## Searching among crystals that contain silicon for a chosen mean nearest-neighbour distance

Which of 12 crystals that contain silicon reaches a mean nearest-neighbour distance of 2.298 Å, within 0.040 Å? To answer this, I computed the mean nearest-neighbour distance of one candidate at a time with LDA in VASP.

For all candidates the mean atomic mass is available beforehand. I list it in the following table.

| candidate | structure | mean atomic mass (u) |
|---|---|---|
| Si3GeSnC3 | P3m1 | 39.0 |
| Fe4Si3Pb | R3 | 64.4 |
| Zr2TiSiO8 | Pmm2 | 32.2 |
| HfSi2 | Cmcm | 78.2 |
| PtIr4RuSi6 | I-42m | 102.8 |
| WMoSi4 | Cmmm | 65.4 |
| HfTi3Si4 | Pm | 54.3 |
| SiO2 | P4_32_12 | 20.0 |
| SiGeSn2 | Pm | 84.5 |
| Si2SnO6 | C222 | 30.1 |
| Ir4Si3Ge | R3 | 115.7 |
| SiGeSn2 | R3m | 84.5 |

I chose candidates using a trend seen in earlier results for crystals that contain silicon: those with a higher mean atomic mass mostly also have a larger mean nearest-neighbour distance.

I started the search with SiO2, whose mean nearest-neighbour distance came out as 1.613 Å. That is too low. Moving to a higher mean atomic mass, I calculated HfSi2, whose mean atomic mass is 78.2 u, and found 2.540 Å. A linear estimate from the last two results places the target near a mean atomic mass of 63.0 u. The nearest remaining candidate is Fe4Si3Pb, with 64.4 u, which gave 2.317 Å. The crystal thus meets the criterion, and the search was complete after three runs.